# Search for the pressure at which Be4I5Br3 (P1) reaches a set lattice parameter a

At which pressure does the lattice parameter a of Be4I5Br3 (P1) come to 6.604 Å, within 0.010 Å? I settle this with PBE+D3(BJ) calculations in VASP. The set of settings I can compute is fixed to 0, 0.5, 1 and 1.5 GPa, and no other setting can be checked.

At 0 GPa, the first calculation yields 6.865 Å.
The result so far is too high. Since pressure usually shortens the lattice parameters, I move to 0.5 GPa, which gives 6.750 Å.
Drawing a straight line through the last two runs puts the target at roughly 1.13 GPa. I take 1 GPa, the nearest available, and get 6.670 Å.
From a straight line through the last two results, I expect the target near 1.41 GPa. At 1.5 GPa, the nearest setting I can use, the result is 6.607 Å.
That meets the target of 6.604 Å within the tolerance, and the search ends after four runs.